A target electron affinity among films that contain strontium

This search asks which of 8 films that contain strontium has an electron affinity of 3.1 eV, within 0.1 eV. We calculate the electron affinity with LDA in SIESTA 5.4.2, one candidate at a time. The table below shows the band gap of each candidate, as found in earlier calculations.

| candidate | crystal structure | film | band gap (eV) |
|---|---|---|---|
| SrZnTe2(110) | – | 9 Å, Zn at the surface | 0.20 |
| SrSe(110) | rock salt | 6.6 Å | 1.03 |
| SrW2O6(010) | C2/m | 8.8 Å | 1.47 |
| SrWO4(001) | I4_1/a | 11.8 Å | 4.12 |
| Sr2TiSnO6(100) | I4/m | 5.5 Å | 3.23 |
| SrCu2S2(100) | I4/mmm | 11.2 Å | 0.42 |
| SrCd2Sb2(10-11) | – | 7 Å, Sr at the surface | 0.63 |
| Sr2Ca3Cl10(001) | – | 10 Å, Sr at the surface | 4.98 |

This trend holds for films that contain strontium in earlier results: as the band gap gets larger, the electron affinity mostly gets smaller. It guides which candidate comes next.

The search begins with SrW2O6(010), which gives 4.5 eV. That is too high, so the next candidate has a larger band gap: SrWO4(001), at 4.12 eV. It gives 3.0 eV. The result falls within the tolerance of the target, so this crystal is the one sought, found after two runs.